Which of 9 crystals that contain oxygen has a volume per atom of 13.0 Å³, within 0.2 Å³? Runs with PBE+U in VASP test one candidate at a time. Known mean atomic mass of the candidates:

| candidate | structure | mean atomic mass (u) |
|---|---|---|
| MgMn3ZnO8 | P6_3mc | 29.42 |
| Mn3FeSi2O8 | P2_1 | 28.92 |
| Sr2CoTeO6 | P2_1/c | 45.78 |
| Sr2YFe3O8 | P4/mmm | 39.98 |
| CrPb4Bi3O13 | R3m | 81.70 |
| Li2Ta2MnO7 | Cmcm | 45.23 |
| Rb3Mn2O4 | Cmcm | 47.81 |
| Eu2CoSi2O7 | P-42_1m | 44.25 |
| Ti7Cr2Ag2O19 | C2/m | 31.96 |

Among crystals that contain oxygen, a higher mean atomic mass mostly goes with a larger volume per atom, according to earlier results. We use this to choose the next candidate.

The first candidate, Mn3FeSi2O8, gives 11.9 Å³. The last result is too low, so the search moves to a higher mean atomic mass. Ti7Cr2Ag2O19 (31.96 u) gives 12.0 Å³. The result is too low. Next is a crystal with a higher mean atomic mass: Sr2YFe3O8, with 39.98 u. It gives 12.8 Å³. This crystal meets the target. The search is complete.